**Search over the biaxial strain in the (010) plane for a target band gap of Sc3InO6 (Cm)**

The question addressed here was at which biaxial strain in the (010) plane the band gap of Sc3InO6 (Cm) would equal 3.64 eV to within 0.02 eV. It was answered with r2SCAN+rVV10 calculations in VASP. These calculations were performed on structures previously relaxed with PBE. The grid of settings comprised 0, +1.2, +2.4 and +3.6 % only.

The search began at 0 %, where the value was 4.01 eV. Since the result from the extreme setting used first was too high, all remaining candidates lay on one side of it. The run with +1.2 % followed and yielded 3.89 eV.

A linear estimate from the last two runs placed the target near +3.7 %, so the next run was made at +3.6 %, the closest available setting. It gave 3.65 eV. This lay close enough to the target of 3.64 eV, and the search stopped after three runs.